Search among 10 crystals of four elements for an effective electron mass of 0.66 mₑ (tolerance 0.04 mₑ). Each candidate run separately, PBEsol in GPAW. Earlier calculations give the following band gap for the candidates.

```
candidate    structure  band gap (eV)
Ga4In2As3P3         Cm            0.6
CsK3SeS5            Cm            1.2
Mg2InAgSe4       I-42m            1.1
Rb4ZrPtBr12      P-3m1            1.4
LaAgW2O8          C2/m            2.8
CsK3Se2S4           Cm            1.1
ZrTi2SnO8        P-4m2            2.5
La2SeSO         Pmn2_1            1.8
HfTiGe2O6        Fm-3m            1.7
TaCu3Se3S          R3m            1.6
```

Previous results for crystals of four elements: larger band gap, mostly larger effective electron mass. Used to order the candidates.

Start with HfTiGe2O6: 0.27 mₑ. This is too low, so the next candidate has a larger band gap: ZrTi2SnO8, with 2.5 eV. It gives 1.18 mₑ. A line through the last two points gives band gap near 2.0 eV. La2SeSO, at 1.8 eV, is nearest. Result 0.64 mₑ. This is the crystal sought. Search closed.